This section records a search for the pressure at which the mean nearest-neighbour distance of WMoTe2S2 (P-6m2) equals 2.551 Å to within 0.001 Å. All runs used PBE+D3(BJ) in VASP. My runs can be set up at 0, 2, 4 and 6 GPa and nowhere else.

My first run was at 2 GPa, and the result is 2.559 Å. The current value is too high. From physics, pressure usually brings the atoms closer together. The next setting is therefore 6 GPa, and there the value is 2.545 Å. Drawing a straight line through the last two points puts the target at about 4.3 GPa. At 4 GPa, the closest available setting, the result is 2.551 Å. This is within the tolerance, so I ended the search here.